Selection from crystals that contain phosphorus by transverse speed of sound

Which of 11 crystals that contain phosphorus has a transverse speed of sound of 3.52 km/s, within 0.04 km/s, is examined here with MACE-MPA-0 in MACE 0.3.16, the transverse speed of sound being calculated for one candidate at a time.

Values of the volume per atom are available from earlier calculations for all candidates and are collected in the table below.

```
candidate           volume per atom (Å³)
Al4B4As3P5 (P3m1)                  16.93
Al4Sb2AsP (Pm)                     25.51
Al2GaInP2N2 (Pm)                   16.22
In4Sb3P (Amm2)                     33.62
InP (zinc blende)                  26.72
Al2Ga2SbP3 (Pm)                    22.69
TiNb2MnP2 (Pmn2_1)                 14.12
Al3AsPN (Cm)                       17.41
LaMgPO (R-3m)                      19.60
Al2Ga4SbAs2P3 (Cm)                 23.16
Ga3CuP2S2 (P-4m2)                  20.09
```

Among crystals that contain phosphorus, a larger volume per atom has been found in earlier results to go mostly with a lower transverse speed of sound, and the selection was guided accordingly.

The first crystal examined is Al2Ga4SbAs2P3, and its transverse speed of sound is 2.94 km/s. The result lies below the target. Accordingly, Al4B4As3P5, whose volume per atom of 16.93 Å³ is smaller, is calculated next and gives 3.50 km/s. This crystal is therefore the one that was sought, and the search was concluded after two runs.